We seek the strain along [100] under uniaxial stress at which Al2GaB3N6 (Cm) attains a transverse strain of 0.381 % to within 0.080 %, determining it through SevenNet-0+D3(BJ) calculations in SevenNet 0.13.0. In practice this question can only be addressed at -3, -1.5, +1.5 and +3 %, since these are the only settings at which runs are possible.

The first run, at -3 %, gives 0.761 %.

The result so far was too high, and since a crystal that is stretched in one direction usually shrinks across it, the next run used -1.5 %, which gave 0.381 %.

Since this meets the target of 0.381 % within the tolerance, the search ended here, having required two runs in all.